## The transverse speed of sound of MgZnO2 (P4/mmm) as a function of biaxial strain in the (001) plane

We seek the biaxial strain in the (001) plane that brings the transverse speed of sound of MgZnO2 (P4/mmm) to 4.193 km/s. The tolerance is 0.010 km/s. Calculations use PBEsol in Quantum ESPRESSO. Calculations are available only at -1.2, 0, +1.2 and +2.4 %.

Run one uses -1.2 % and gives 4.321 km/s. The search began at an end of the available settings. That result exceeds the target. The next candidate is +1.2 %, on the only side left. It yields 4.188 km/s. This is within the tolerance of the target, so the search stops. An interpolation between the runs places exactly 4.193 km/s at about +1.11 %.